Finding the thickness of a film with (11-20) faces that gives CrNi3 (P-6m2) a chosen surface energy

The aim here is a surface energy of 2.550 J/m² for CrNi3 (P-6m2), to within 0.010 J/m², by adjusting the thickness of a film with (11-20) faces. Each trial is a calculation with SevenNet-l3i5 in SevenNet. It helps to keep in mind that the calculations cover just 3.7, 4.9, 6.2 and 7.4 Å, and nothing beyond these settings.

The search opens at 3.7 Å, with a result of 2.441 J/m². The first run already used a setting at one end of the available range, and its result came out too low. That leaves only settings on one side to try, so the next run uses 4.9 Å. It gives 2.552 J/m². The target of 2.550 J/m² has now been reached closely enough, and the search finishes after two runs.